## Which pressure gives the wanted minimum direct gap for Rb2S (antifluorite)

At which pressure does the minimum direct gap of Rb2S (antifluorite) equal 3.62 eV, within 0.03 eV? Calculations with HSE03 in VASP settle it. Relaxation of the structures was done first, with PBEsol. Only 0, 2, 4 and 6 GPa can be used. Other settings are not available for runs.

The opening run uses 0 GPa. It yields 3.24 eV.

Run one sat at the edge of the available settings. It came out too low. The remaining candidates all lie on one side. Next is 4 GPa. Its value is 3.89 eV.

A straight line through the last two runs reaches the target at about 2.3 GPa. The nearest available setting is 2 GPa. It gives 3.61 eV.

The run at 2 GPa gives 3.61 eV. That meets the target of 3.62 eV. The search took three runs.